We seek the pressure for which the lattice parameter c of SnBiSbS4 (I-4m2) equals 10.9177 Å within 0.0100 Å. The calculations are done with PET-OMAD-S using UPET. The set of possible settings was limited to 0, 1, 2 and 3 GPa.

A first calculation at 3 GPa returns 10.7798 Å.

The value obtained so far is too low. Since pressure usually shortens the lattice parameters, the search moves to 1 GPa. This run gives 10.9132 Å.

The tolerance is met, and the search stops after two runs.